## Ionisation energy of Al2PN (P-4m2) as a function of thickness of a film with (100) faces

Target: an ionisation energy of 4.760 eV for Al2PN (P-4m2), within 0.008 eV. Setting varied: thickness of a film with (100) faces. Method: PBEsol+D3 in SIESTA. The structures used here come from an earlier relaxation with r2SCAN. The data set covers 5.3, 8.9, 12.4 and 16 Å and no other settings.

Run 1 is at 8.9 Å. The result is 4.647 eV. Too low. A single run gives no direction, so we try 12.4 Å. The result is 4.734 eV. The last step went the right way but not far enough. The next run is at 16 Å, further on. It gives 4.755 eV. The target is met within the tolerance. The search ends after three runs.